This brief records a search for the pressure that brings the lattice parameter a of Ru (hcp) to 2.674 Å, to within 0.001 Å, using PET-OMAD-S as implemented in UPET. Calculations are available only at the following settings: 0, 2, 4 and 6 GPa.

At 0 GPa, the initial calculation yields 2.691 Å.

At this stage the result is too high. It is known that pressure usually shortens the lattice parameters. The search therefore moves to 4 GPa, where the value is 2.680 Å.

The straight line through the previous two results meets the target at about 6.2 GPa. Taking the nearest available setting, 6 GPa, the value obtained is 2.674 Å.

This meets the target within the tolerance. The search concludes after three runs.